Setting the lattice parameter a of Al2TeS (Fmmm) through the choice of pressure

We seek the pressure at which the lattice parameter a of Al2TeS (Fmmm) reaches 6.2339 Å within 0.0030 Å, using calculations with r2SCAN in VASP 6.6.1. The accessible settings are limited to 0, 1, 2 and 3 GPa.

Starting at 0 GPa, the result is 6.2602 Å. Because pressure usually shortens the lattice parameters, a value that is too high calls for 2 GPa. This gives 6.2110 Å. From a straight line through the last two results, the target lies at about 1.1 GPa. We run at 1 GPa, the nearest setting available, and obtain 6.2337 Å. This meets the target within tolerance, which ends the search.